### Matching a wanted density within crystals that contain titanium

We look for a crystal with a density of 7.15 g/cm³, give or take 0.10 g/cm³, among 13 crystals that contain titanium. Each candidate is calculated in turn with PBE+D3(BJ) in GPAW 26.7.0.

For every candidate we already know the mean atomic mass, as listed below.

```json
[
  {"candidate": "TiSnSe4", "structure": "P2/m", "mean atomic mass (u)": 80.41},
  {"candidate": "TiTaSnS6", "structure": "P3m1", "mean atomic mass (u)": 59.99},
  {"candidate": "TiPt2Se6", "structure": "P-3m1", "mean atomic mass (u)": 101.32},
  {"candidate": "TiTeSe", "structure": "R3m", "mean atomic mass (u)": 84.81},
  {"candidate": "TiW3Se6S2", "structure": "P3m1", "mean atomic mass (u)": 94.78},
  {"candidate": "TiReSe4", "structure": "P-6m2", "mean atomic mass (u)": 91.66},
  {"candidate": "HfTiMo2Te4S4", "structure": "P3m1", "mean atomic mass (u)": 88.07},
  {"candidate": "TiTeSe", "structure": "P6_3mc", "mean atomic mass (u)": 84.81},
  {"candidate": "TiTaSe4", "structure": "P-3m1", "mean atomic mass (u)": 90.78},
  {"candidate": "Ti2VSnSe8", "structure": "P-3m1", "mean atomic mass (u)": 74.76},
  {"candidate": "TiPtMo2S8", "structure": "P3m1", "mean atomic mass (u)": 57.61},
  {"candidate": "Hf2TiTe2Se4", "structure": "P3m1", "mean atomic mass (u)": 108.44},
  {"candidate": "ZrTiN2Cl2", "structure": "Pmm2", "mean atomic mass (u)": 39.67}
]
```

Among crystals that contain titanium, a higher mean atomic mass mostly goes with a higher density, according to earlier results. This guided which candidate to try next. First we calculate ZrTiN2Cl2 and obtain 3.67 g/cm³. Too low, so we move to a higher mean atomic mass. The candidate TiReSe4 has 91.66 u and gives 7.53 g/cm³. A straight-line estimate through the latest two results gives a mean atomic mass of about 86.54 u. Of the candidates not yet calculated, HfTiMo2Te4S4 lies nearest, at 88.07 u, and yields 6.72 g/cm³. Since the value is too low, the next choice is TiTaSe4, with a higher mean atomic mass of 90.78 u. Its result is 7.11 g/cm³. This crystal therefore meets the requirement, which completes the search after four runs.